Using GFN1-xTB in tblite 0.8.0, we will search for the pressure at which the minimum direct gap of Si3N4 (Fd-3m) comes to 4.68 eV, allowing a deviation of 0.01 eV. Keep in mind that runs can only be done at the following settings: 0, 4, 8 and 16 GPa.

Our first try is at 4 GPa, and it gives 4.62 eV.

Since the result is too low and a single run cannot show the direction, we try 8 GPa next, which gives 4.68 eV.

This result is close enough to the target of 4.68 eV, and the search stops here after two runs.